Step by step: screening crystals of space group Amm2 for their net spin moment per atom

The task is to pick, from 11 crystals of space group Amm2, the one whose net spin moment per atom is 1.818 μB within 0.080 μB. We work through the candidates one by one, using PBEsol in VASP. The structures used here were relaxed beforehand with PBE, another method.

Here is the density of states near the Fermi level for each candidate, as found in earlier calculations.

```
candidate,DOS within 0.2 eV of the Fermi level (states/eV per atom)
Fe4CoNi,0.96
Fe3CoNiPt,0.92
MnFeCoPt,0.81
Co9Cu,0.81
Zr2VRu3Si3,0.66
MgFeSn2H6,0.28
TiAl2CoPt2,0.76
FeCoB2,0.65
FeNiB2,0.42
Co3PtSi2Ge2,0.65
MgMnSn2H6,0.26
```

A useful pattern from earlier results: among crystals of space group Amm2, a higher density of states near the Fermi level mostly comes with a larger net spin moment per atom. We will use this as a guide.

1. We start with FeNiB2. The calculation gives 0.282 μB.
2. To bring the value up toward the target, we try Co9Cu, with a higher density of states near the Fermi level of 0.81 states/eV per atom. The result is 1.445 μB.
3. If the density of states near the Fermi level and the result were linked by a straight line, the target would sit at about 0.94 states/eV per atom. We choose Fe3CoNiPt, whose density of states near the Fermi level of 0.92 states/eV per atom is closest, and get 1.770 μB.

This crystal matches the target closely enough, and the search is complete.